At which pressure does the mean nearest-neighbour distance of CsNaPb2Br6 (P4/mmm) come to 3.0294 Å, within 0.0060 Å? This question is answered here with PBEsol calculations in Quantum ESPRESSO. Only the settings 0, 1, 2 and 3 GPa were available for the runs.

The search begins at 1 GPa, where the result is 3.1074 Å. Physics gives a clear hint here: pressure usually brings the atoms closer together. With the value too high, the next setting to try was 2 GPa, and it produced 3.0668 Å.

From a linear estimate based on the last two runs, the target should be reached at about 2.9 GPa. Running at the nearest available setting, 3 GPa, gives 3.0316 Å. This is close enough to the target of 3.0294 Å, so the search ended after three runs.